# Which of the crystals of two elements has the maximum zone-centre phonon frequency without LO shift I am after

I am searching 14 crystals of two elements for a maximum zone-centre phonon frequency without LO shift of 149.76 cm⁻¹, within 10.00 cm⁻¹, calculating one candidate at a time with SevenNet-0 in SevenNet.

From earlier calculations I already have the mean nearest-neighbour distance of each candidate:

| candidate | mean nearest-neighbour distance (Å) |
|---|---|
| CoRu8 (I4/mmm) | 2.64 |
| Zr3Au (Pm-3n) | 2.85 |
| Co2Mo (cubic Laves) | 2.49 |
| Ni3Ir (R-3m) | 2.51 |
| CoCu (R-3m) | 2.49 |
| ZrFe2 (cubic Laves) | 2.64 |
| Mg3P2 (Pn-3m) | 2.62 |
| NaN3 (R-3m) | 1.53 |
| TaRu3 (Cu3Au type) | 2.76 |
| CaF2 (fluorite) | 2.39 |
| Nb2Au3 (I4/mmm) | 2.92 |
| Th2Cu (I4/mcm) | 3.02 |
| Ta3Cu2 (I4/mmm) | 2.71 |
| Ni2Ru3 (P4/mmm) | 2.60 |

I go by a trend among crystals of two elements: a larger mean nearest-neighbour distance usually comes with a lower maximum zone-centre phonon frequency without LO shift.

Candidate 1 is Ni2Ru3. Result: 248.90 cm⁻¹. Too high. I moved to CoRu8, whose mean nearest-neighbour distance is larger (2.64 Å), and got 206.94 cm⁻¹. The result is above the target, so I picked Ta3Cu2, with a larger mean nearest-neighbour distance of 2.71 Å. Result: 181.92 cm⁻¹. To bring the value down I chose TaRu3, whose mean nearest-neighbour distance of 2.76 Å is larger. Its result is 144.13 cm⁻¹. Good enough: this crystal meets the target, and it took four runs.